### Finding the biaxial strain in the (001) plane that gives Si2CN4 (Aea2) the density we want

Here we're looking for the biaxial strain in the (001) plane that gives Si2CN4 (Aea2) a density of 2.295 g/cm³, within 0.009 g/cm³. The calculations are done with PBEsol in GPAW. Keep in mind that the choices are -2.4, -1.2, 0, +1.2 and +2.4 %. We can't do a run at any other setting.

At 0 %, the result is 2.194 g/cm³. The value so far is too low, and we know that stretching a crystal usually lowers its density. That points us to -2.4 %, which gives 2.299 g/cm³. This is close enough to 2.295 g/cm³, within the tolerance, so the search is done after two runs.